Which of 12 crystals of four elements has a minimum optical phonon frequency of 52.09 cm⁻¹, within 4.00 cm⁻¹? We calculate the minimum optical phonon frequency one candidate at a time with PET-OMat-S in UPET. For each candidate, the table gives the bulk modulus known from earlier calculations.

| candidate | structure | bulk modulus (GPa) |
|---|---|---|
| Al4CdAs4Se | R3m | 62 |
| ZnHgTeSe | Pmm2 | 42 |
| VSi2BiO8 | I-4m2 | 156 |
| Al6CuPt3Rh2 | Cmmm | 173 |
| B3SbAsP | Imm2 | 122 |
| Sr10As5Br4Cl | R-3m | 26 |
| MgZn4Te4Se | Imm2 | 42 |
| Sc2Co3Ru3C2 | P-4m2 | 210 |
| V4WCN4 | P3m1 | 335 |
| Al5AgWMo | P4/mmm | 144 |
| MnIn2FeCu4 | R-3m | 108 |
| HfTiSnN3 | I4mm | 149 |

Earlier results for crystals of four elements show that those with a higher bulk modulus mostly have a higher minimum optical phonon frequency. We use this to guide the choice.

The search begins with Sr10As5Br4Cl and obtains 14.49 cm⁻¹. Since the value is too low, we choose MnIn2FeCu4, with a higher bulk modulus of 108 GPa, and obtain 52.77 cm⁻¹. The result satisfies the target 52.09 cm⁻¹, so the search ends here. It takes two runs.